Consider BaSrPt2O6 (P-6m2). Calculations with r2SCAN in GPAW 26.7.0 are used to find the pressure at which its minimum direct gap equals 2.39 eV, to within 0.01 eV. In this exercise the calculations can be carried out only at the settings 0, 2.5, 5 and 7.5 GPa, so the answer must be chosen from among these values.

At 0 GPa, the starting point, the result is 2.32 eV.
With the first setting taken from one end of the range, the value it gives is too low, and so the search can only continue in one direction. Moving on to 5 GPa, we obtain 2.39 eV.
That is close enough to 2.39 eV to meet the tolerance, and the search is therefore finished.